For Li2La2Ti3O10 (I4/mmm), the pressure giving a density of 5.8 g/cm³, within 0.1 g/cm³, is located through PET-OMAD-S+D3(BJ) calculations in UPET 0.3.1. Only the following settings are available for runs: 0, 4, 8 and 12 GPa.

Run 1 is at 8 GPa: 5.6 g/cm³.

The value is too low. Since pressure raises the density, the next run uses 12 GPa, which gives 5.8 g/cm³.

That meets the target within the tolerance. The search stops here after two runs.